The task is to bring the lattice parameter b of Al12CuIr3 (Pmm2) to 7.64 Å, within 0.01 Å, by changing the pressure. Each run is a PBE calculation in VASP. Only a fixed set of settings can be used. These are 0, 2.5, 5 and 10 GPa.

We begin with 2.5 GPa and obtain 7.69 Å. The last run gives a value that is too high. The next setting follows from the fact that pressure usually shortens the lattice parameters. It is 5 GPa, and it gives 7.65 Å. The value matches 7.64 Å within the tolerance, and no further run is needed.